### Shear strain between [001] and [010] as a control on the band gap of Ga2In4As3P3 (Cm)

Our target is a band gap of 1.00 eV for Ga2In4As3P3 (Cm), within 0.01 eV. We vary the shear strain between [001] and [010] and calculate each setting with HSE06+D3(BJ) in VASP. The structures come from an earlier relaxation with r2SCAN. The answer has to come from a fixed set of settings, because runs are possible only at 0, +1.8, +3.6 and +5.4 %.

A first calculation at +3.6 % gives 0.96 eV.

The result is below the target. To find the direction, we run at +1.8 % as well, and obtain 1.00 eV. This result meets the target within the tolerance, and the search ends.